Search for the thickness of a film with (110) faces that gives CdTe (zinc blende) the wanted band gap

Using GPAW 26.7.0 with HSE06@PBE, a series of runs for CdTe (zinc blende) was made to locate the thickness of a film with (110) faces that gives a band gap of 2.20 eV to within 0.03 eV. All crystal structures were relaxed beforehand with PBEsol. Runs are restricted to 4.6, 6.9, 9.1 and 11.4 Å.

At 9.1 Å, the initial value is 2.14 eV.

Because the value is too low and one point alone gives no direction, the next run is placed at 11.4 Å. It yields 2.01 eV.

That step led away from the target. On the other side, at 6.9 Å, the value is 2.21 eV.

The result meets the target of 2.20 eV within the tolerance, which ends the search.